At which pressure does the volume per atom of CaAg2S2 (P-3m1) reach 16.5 Å³, within 0.2 Å³? I answer this with PBEsol calculations in VASP. Only the following settings can be used for a run: 0, 5, 10 and 20 GPa.

The run at 0 GPa comes first and gives 19.8 Å³. At this point the result was too high. It is known that pressure lowers the volume per atom, so the next run used 10 GPa and gave 17.8 Å³. A straight line through the last two runs reaches the target at about 16.5 GPa. The nearest available setting is 20 GPa, which gives 16.5 Å³. This result is close enough to the target of 16.5 Å³, and I end the search after three runs.